# Finding the pressure that gives ZrO2 (fluorite) a set lattice parameter a

At which pressure would the lattice parameter a of ZrO2 (fluorite) come to 5.134 Å, within 0.002 Å? We answered this with SevenNet-0 runs in SevenNet. Runs were possible only at 0, 2, 4 and 6 GPa.

At 6 GPa, the first result was 5.106 Å. 2 GPa came next and gave 5.134 Å. It was chosen because the value had been too low and pressure usually shortens the lattice parameters. This was within the tolerance, and the search ended after two runs.